The share of Sn replaced by Ge is sought at which the Young's modulus of SiSn (zinc blende) comes to 91 GPa (tolerance 2 GPa). Method: PBE in VASP 6.6.1. Runs are possible only at 0, 25, 50, 75 and 100 %.

Start at 25 %, which gives 98 GPa.

Too high, and one run shows no direction, so a second run follows at 0 %: 91 GPa.

This lies within the tolerance. Done after two runs.